# Search among crystals of the Cu3Au type for a set maximum zone-centre phonon frequency without LO shift

We search 13 crystals of the Cu3Au type for a maximum zone-centre phonon frequency without LO shift of 133 cm⁻¹, allowing 6 cm⁻¹. The maximum zone-centre phonon frequency without LO shift of each candidate is computed separately with r2SCAN in VASP. For each candidate, the volume per atom is known from earlier calculations and is shown below.

| candidate | volume per atom (Å³) |
|---|---|
| ThPb3 | 29.354 |
| FeAu3 | 16.588 |
| AlIn3 | 24.100 |
| ThRh3 | 17.311 |
| Ni3Sb | 12.603 |
| CdPt3 | 16.128 |
| LaHg3 | 26.813 |
| AgPt3 | 15.667 |
| FeCo3 | 11.055 |
| Cu3Pt | 12.539 |
| PtRu3 | 13.966 |
| ScIr3 | 15.137 |
| AuRh3 | 14.677 |

Earlier results for crystals of the Cu3Au type show that those with a larger volume per atom mostly have a lower maximum zone-centre phonon frequency without LO shift. This guides the choice of candidates.

First, AuRh3: the result is 207 cm⁻¹. Since the value is above the target, we turn to AlIn3, with a larger volume per atom of 24.100 Å³. It returns 136 cm⁻¹. This crystal falls within the tolerance and is therefore the match. The search took two runs.